The task is to find, among 10 crystals of three elements, one with a refractive index at 193 nm of 2.067, within 0.040. Candidates are calculated one after another with r2SCAN+rVV10 in VASP 6.6.1. The crystal structures used here had been relaxed beforehand with r2SCAN. The band gap of each candidate is known from earlier calculations and is listed in the table below.

| candidate | structure | band gap (eV) |
|---|---|---|
| SnPbO3 | cubic perovskite | 2.1 |
| Bi2TeO6 | Cmce | 2.0 |
| LaSO | Cmce | 1.8 |
| AlAgO2 | R-3m | 1.8 |
| ScAgO2 | R-3m | 2.5 |
| HfPbO3 | cubic perovskite | 2.9 |
| NbPbO3 | cubic perovskite | 0.0 |
| PbTiO3 | cubic perovskite | 1.9 |
| LaTeO | Cmce | 0.0 |
| PbZrO3 | cubic perovskite | 2.8 |

Among crystals of three elements, a larger band gap has mostly gone with a higher refractive index at 193 nm in earlier results. This guides which candidate to try next.

We start with PbTiO3, which gives 2.227. The value is too high. LaSO, whose band gap is smaller at 1.8 eV, comes next and gives 2.285. This goes against the rule: LaSO is further from the target, not closer. The band gap evidently does not decide everything, and the search goes on. Because the last result is too high, the next choice is NbPbO3, a crystal with a smaller band gap (0.0 eV). It gives 2.069. The result is within the tolerance, so this is the crystal we were looking for.